The biaxial strain in the (010) plane at which the volume per atom of TaW2MoSe8 (Pmm2) reaches 19.7 Å³, within 0.1 Å³, was determined by calculations with PBE+D3(BJ) in VASP. The settings at which runs are possible are limited to -1, 0, +1 and +2 %.

First, a run at 0 % was made, giving 20.1 Å³. It is known that stretching a crystal usually gives it more volume. With the current value too high, the search was therefore moved to -1 %, where 19.8 Å³ was found. With this result the target of 19.7 Å³ is reached within the tolerance, and the search was ended after two runs.